# Mn2SeS (P-6m2): setting the minimum direct gap by changing the strain along [1-100] under uniaxial stress

The target is a minimum direct gap of 0.900 eV for Mn2SeS (P-6m2), with a tolerance of 0.010 eV. The strain along [1-100] under uniaxial stress is varied, and each setting is calculated with LAK in VASP 6.6.1. The structures used here were relaxed with PBEsol before these calculations were made. Only the values -2, -1, 0, +1 and +2 % can be sampled in the calculations.

The starting point is 0 %. It gives 0.990 eV. This is too high. One run does not show which way to go, so a second run is made at -2 %. It gives 0.798 eV.

From a straight line through the last two points, the target lies at about -0.9 %. The run at -1 % gives 0.896 eV. This is within the tolerance of the target. The search ends here.

For reference, every run is listed below in the order it was made.

| strain (%) | minimum direct gap (eV) |
|---|---|
| 0 | 0.990 |
| -2 | 0.798 |
| -1 | 0.896 |